Question: at which pressure does ZnS (zinc blende) reach a volume per atom of 19.21 Å³, to within 0.07 Å³? The answer comes from MACE-MPA-0 calculations run in MACE. We only have calculations at 0, 2, 4 and 6 GPa, so those are the settings to choose from.

A first calculation at 2 GPa comes out at 19.68 Å³. The value so far is too high. Since pressure lowers the volume per atom, the next setting to try is 4 GPa, which gives 19.23 Å³. That is within the tolerance, so the search stops here.